## Choosing the biaxial strain in the (0001) plane that gives Zr3SeS5 (R3) a wanted density

This search concerns Zr3SeS5 (R3) and its density. The target is 3.950 g/cm³, with a tolerance of 0.006 g/cm³. The setting to vary is the biaxial strain in the (0001) plane, and the runs use rVV10 in the unnamed plane-wave code. Calculations are available only at -1, -0.5, 0, +0.5 and +1 %.

We begin with a run at 0 %. This gives 4.004 g/cm³. The last value was too high. It is known that stretching a crystal usually lowers its density. We therefore try +1 %. With this setting the result is 3.947 g/cm³. This value is close enough to 3.950 g/cm³. The search ends after two runs.